The aim was to identify the pressure at which BaTe (rock salt) has a width of the top valence band of 1.50 eV, within 0.03 eV. To this end, PBE calculations were carried out with the unnamed code. The search is limited to the values -2, -1, 0, 0.3, 0.7, 1.5, 3, 5, 7.5 and 10 GPa, at which calculations can be performed.

The first calculation, performed at 0.7 GPa, yielded 1.06 eV.

As the result fell short of the target and one run does not indicate the direction, a second calculation was performed at 7.5 GPa, yielding 1.38 eV.

A linear estimate based on the last two results places the target near 10.05 GPa. The closest available setting is 10 GPa, at which 1.48 eV was obtained.

The target of 1.50 eV is thus met within the tolerance, and the search was concluded after three runs.

All runs described above are listed in the following table in the order in which they were performed.

```
pressure (GPa)  top valence band width (eV)
0.7                                    1.06
7.5                                    1.38
10                                     1.48
```